Screening of crystals of space group P4mm that contain silicon for a target density

For 11 crystals of space group P4mm that contain silicon, the density is computed one by one with PBE using VASP, until a value of 7.467 g/cm³ within 0.200 g/cm³ is found.

The mean atomic mass of each candidate is already known and is listed below.

```
candidate,mean atomic mass (u)
Sc2V2SiGe,48.75
CoNiSi2Ge2,53.18
Na2Al2SiGe,33.44
SrTi2Si2,47.90
Na2Al2SiSn,41.12
W2Mo2Si7Ge,69.07
ScZrCu2Si4,46.95
Ti2V2SiGe,49.72
CoPd3Si4,61.32
CoPd2RuSi8,49.79
Na2Al2SiPb,55.87
```

In earlier results for crystals of space group P4mm that contain silicon, the mean atomic mass and the density mostly rise together: a higher mean atomic mass is accompanied by a higher density. The choice of candidates follows this trend.

The first crystal calculated is CoNiSi2Ge2, with a density of 6.205 g/cm³.

The value falls short of the target. Next, CoPd3Si4 is chosen for its higher mean atomic mass (61.32 u), and 7.452 g/cm³ is obtained.

The crystal looked for is thus identified, its result matching the target of 7.467 g/cm³.